Finding the strain along [0001] under uniaxial stress that gives Si (R-3) a target volume per atom

For Si (R-3), I want the strain along [0001] under uniaxial stress that puts the volume per atom at 18.310 Å³, within 0.010 Å³. The runs use r2SCAN in GPAW. My calculations cover -1, -0.5, 0, +0.5 and +1 % and nothing else.

At 0 %, the first result is 18.244 Å³. The value so far is too low. Since stretching a crystal usually gives it more volume, I moved to +0.5 %, which gave 18.304 Å³. That is close enough to 18.310 Å³: +0.5 % gives 18.304 Å³. I needed two runs.